The question considered is which strain along [010] under uniaxial stress brings the volume per atom of Ba2TaBiO6 (C2/m) to 15.69 Å³, with a tolerance of 0.02 Å³. It is answered by r2SCAN calculations in VASP. The search is restricted to the computed settings, namely -4.5, -3, -1.5 and 0 %.

Starting at 0 %, the value obtained is 15.80 Å³. As stretching a crystal usually gives it more volume, and the value obtained so far was too high, the search continued with −3 %. The result was 15.60 Å³. On a straight line through the last two results, the target lies at approximately −1.7 %. At −1.5 %, the closest available setting, the value is 15.70 Å³. This value lies within the tolerance of the target, and the search stops after three runs.